**Searching over thickness of a film with (10-10) faces for a target surface energy in Ta2NbN3 (P-62m)**

Here we search for one setting. What thickness of a film with (10-10) faces brings the surface energy of Ta2NbN3 (P-62m) to 3.538 J/m²? We accept any result within 0.006 J/m². The runs use VASP with PBEsol. Runs are possible at 4.5, 9, 13.5 and 18 Å, and at no other setting.

Our starting point is 9 Å. There the value is 3.556 J/m². The result lies above the target. One run gives no direction, so we test 4.5 Å. That gives 3.643 J/m². That step made things worse. We switch to the other side and test 18 Å. It returns 3.515 J/m². We have the target trapped between 9 Å and 18 Å. The next run goes in the middle ground, at 13.5 Å. It returns 3.539 J/m². That is within the tolerance, so the search ends.

Here is the full list of runs. The order is the order of calculation.

\begin{tabular}{lr}
\hline
thickness (Å) & surface energy (J/m²) \\
\hline
9 & 3.556 \\
4.5 & 3.643 \\
18 & 3.515 \\
13.5 & 3.539 \\
\hline
\end{tabular}